The question is which share of Sc replaced by In brings the Debye temperature of ScN (rock salt) to 558.6 K, within 20.0 K. Calculations with r2SCAN in VASP 6.6.1 answer it. Runs are possible only at 0, 25, 50, 75 and 100 %.

The search starts at 100 %. The result is 510.6 K. The first setting lay at the edge of the range. The resulting value was too low. The search could only continue in one direction. It continued with 75 %. The value there is 559.1 K. This is within the tolerance. The search ends. Exactly 558.6 K corresponds to about 75.3 %, by interpolation between runs.